Among 15 crystals that contain scandium, we seek one whose elastic constant C11 equals 187.0 GPa within 9.0 GPa, evaluating the candidates one after another with SevenNet-0 in SevenNet 0.13.0. Values of the mean nearest-neighbour distance from earlier calculations are available for all candidates and appear in the table that follows.

<table>
<tr><th>candidate</th><th>mean nearest-neighbour distance (Å)</th></tr>
<tr><td>Sc2GaInO6 (P-3m1)</td><td>2.086</td></tr>
<tr><td>Sr2ScTaO6 (P4/mmm)</td><td>2.152</td></tr>
<tr><td>Sc2GaN3 (P-3m1)</td><td>2.204</td></tr>
<tr><td>ScTlS2 (P6_3/mmc)</td><td>2.761</td></tr>
<tr><td>ScHgF4 (R-3m)</td><td>2.203</td></tr>
<tr><td>ScAlO3 (R3m)</td><td>1.926</td></tr>
<tr><td>ScAlCd4O7 (P6_3/mmc)</td><td>2.102</td></tr>
<tr><td>Sc3Al2InN6 (P3m1)</td><td>2.010</td></tr>
<tr><td>ScAl2 (cubic Laves)</td><td>2.837</td></tr>
<tr><td>La2ScInO6 (R3)</td><td>2.177</td></tr>
<tr><td>ScAs (rock salt)</td><td>2.747</td></tr>
<tr><td>ScZnGaC2 (P-4m2)</td><td>2.231</td></tr>
<tr><td>Sc2Cd3O6 (R3m)</td><td>2.162</td></tr>
<tr><td>La2ScTiO6 (P4/mmm)</td><td>2.146</td></tr>
<tr><td>YScAl2As4 (I4/mmm)</td><td>2.734</td></tr>
</table>

Since earlier results for crystals that contain scandium show a larger mean nearest-neighbour distance mostly accompanying a lower elastic constant C11, the search among them relied on this tendency.

1. We begin with La2ScTiO6, which gives 226.1 GPa.
2. Since the result lies above the target, we turn to a crystal with a larger mean nearest-neighbour distance, namely ScZnGaC2 (2.231 Å), which yields 183.6 GPa.

Since this result lies within the tolerance, the crystal is the one sought, and no further candidates were needed.